### How the strain along [1-100] under uniaxial stress changes the mean nearest-neighbour distance of NiS (NiAs type)

The target is a mean nearest-neighbour distance of 2.318 Å for NiS (NiAs type). A deviation of up to 0.002 Å is acceptable. We change the strain along [1-100] under uniaxial stress and calculate with PBEsol in the unnamed plane-wave code. Only the following settings can be chosen for a run: -2.4, -1.6, -0.8 and 0 %.

Let us start with 0 %. The result is 2.340 Å.

The current value is too high. Here the physics helps, since stretching a crystal usually moves its atoms apart. The next setting is therefore -1.6 %. It gives 2.318 Å. This value lies within the tolerance. The search ends after two runs.